To find the biaxial strain in the (0001) plane at which the volume per atom of ZnCd2SeS2 (P3m1) comes to 24.26 Å³ (within 0.04 Å³), I did a series of Stillinger-Weber calculations with LAMMPS. Keep in mind that the calculations can only be done at 0, +0.75, +1.5 and +2.25 %.

Starting at 0 %, the calculation gave 24.00 Å³.

With the current value too low, and given that stretching a crystal usually gives it more volume, the sensible next step was +0.75 %. It produced 24.25 Å³.

With that, the target of 24.26 Å³ is met within the tolerance, and the search is done.